The volume per atom of SiGe3 (R3m) should come to 22.51 Å³, within 0.20 Å³. The question is which share of Si replaced by Sn achieves this. Runs with LDA in the unnamed plane-wave code are used to find out. Settings are fixed in advance. They are 0, 33.3, 66.7 and 100 %, and runs are possible at these only.

First run: at 66.7 %, the value is 23.72 Å³.

The value is too high. With only one run, the right direction is unclear. The second run, at 33.3 %, gives 22.53 Å³. This is within the tolerance. The search ends.